# Pressure and the band gap of MgZnO2 (P3m1)

At which pressure does the band gap of MgZnO2 (P3m1) reach 1.77 eV, within 0.01 eV? PBEsol calculations in Quantum ESPRESSO are used to find out. Runs are available only at 0, 2.5, 5 and 10 GPa.

At 0 GPa, the starting point, the result is 1.73 eV. With the first run at an end of the range and its result too low, the remaining candidates lie on one side. 5 GPa is run next and gives 1.82 eV.

A straight line through the last two runs reaches the target at about 2.2 GPa. The nearest available setting, 2.5 GPa, gives 1.77 eV. The result matches the target of 1.77 eV within the tolerance, so the search stops after three runs.

All runs are collected in the following table, in the order of calculation.

\begin{tabular}{lr}
\hline
pressure (GPa) & band gap (eV) \\
\hline
0 & 1.73 \\
5 & 1.82 \\
2.5 & 1.77 \\
\hline
\end{tabular}